The question is which of 14 crystals that contain aluminium has a formation energy of -0.4816 eV/atom, within 0.1000 eV/atom. The formation energy is calculated for one candidate at a time, with SevenNet-0+D3(BJ) in SevenNet 0.13.0. For each candidate, earlier calculations provide the volume per atom. The table collects these values.

```
candidate   structure  volume per atom (Å³)
LuYAl2O6        I-42m                  10.0
La3YAl4O12      Im-3m                  10.6
Al2BiAs         P-4m2                  26.7
AlGaIn2N4         R3m                  13.3
La2ScAlO6        C2/m                  12.0
Al2GaSb3         Imm2                  29.1
YScAlN3          I4mm                  11.7
ScAlO3            R3c                   9.8
GaAlSb2            Cm                  29.0
Al3Ga4As7          C2                  22.8
Al2BP3             Pm                  17.0
GaAlN2             Cm                  10.9
LaLuAl2O6        Pmma                  10.4
Al2GaInN4       P-42m                  12.0
```

Within crystals that contain aluminium, crystals with a larger volume per atom mostly show a higher formation energy. This comes from earlier results. It guides which candidate we try.

La2ScAlO6 is the first candidate. It gives a formation energy of -3.5505 eV/atom. Since the result is too low, the next candidate has a larger volume per atom. It is Al2BiAs, whose volume per atom is 26.7 Å³. The calculation gives -0.1018 eV/atom. Drawing a straight line through the two latest results gives a volume per atom of about 25.1 Å³. The nearest candidate left is Al3Ga4As7, with a volume per atom of 22.8 Å³. Its result is -0.3719 eV/atom. The value lies above the target. So the next candidate should have a smaller volume per atom. We take Al2BP3, whose volume per atom is 17.0 Å³. The result is -0.3407 eV/atom. Against the rule of thumb, Al2BP3 moved the value away from the target. The volume per atom is therefore not the only thing that matters. The search proceeds. Since the result is too high, the next candidate has a smaller volume per atom. It is AlGaIn2N4, whose volume per atom is 13.3 Å³. The calculation gives -0.4502 eV/atom. The value meets the target of -0.4816 eV/atom. The search ends with this crystal.